The goal is a longitudinal speed of sound of 7.189 km/s, within 0.100 km/s, among 12 crystals of space group P-3m1. The candidates are calculated one by one with MACE-MPA-0+D3(BJ) in MACE 0.3.16. From previous calculations we already know the volume per atom of each candidate. These values are listed here.

| candidate | volume per atom (Å³) |
|---|---|
| SrCa2Se3 | 27.02 |
| CaMg2As2 | 22.71 |
| BaSr2Hf3O9 | 14.20 |
| SrCa2S3 | 23.90 |
| Ba2SrZrTi2O9 | 13.32 |
| Sc2GaInO6 | 12.36 |
| YScAl2O6 | 11.10 |
| BaSr2Ti3O9 | 12.31 |
| AlGaIn2O6 | 11.42 |
| SrCa2Te3 | 32.76 |
| LaIn2PO6 | 14.37 |
| Ce2SnO6 | 12.64 |

Among crystals of space group P-3m1, a larger volume per atom has mostly gone together with a lower longitudinal speed of sound in earlier results. We use this to choose the next candidate.

A first calculation for SrCa2Se3 gives a longitudinal speed of sound of 4.839 km/s.

Below target. The next choice is Ba2SrZrTi2O9, with a smaller volume per atom of 13.32 Å³. Its result is 7.223 km/s.

This crystal meets the tolerance, and the search closes after two runs.